### Tuning the lattice parameter a of TiSi2 (Cmcm) by share of Si replaced by Al

This experiment determines, with PBEsol in the unnamed plane-wave code, the share of Si replaced by Al at which TiSi2 (Cmcm) has a lattice parameter a within 0.020 Å of 3.621 Å. Calculations can be carried out at the following settings only: 0, 37.5, 50, 75 and 100 %.

First setting: 75 %. Result: 3.831 Å. This is too high. As the direction is not yet known, a second run is made at 37.5 %, giving 3.612 Å. With this result inside the tolerance, the search is concluded. Interpolated between neighbouring runs, exactly 3.621 Å falls at about 39.0 %.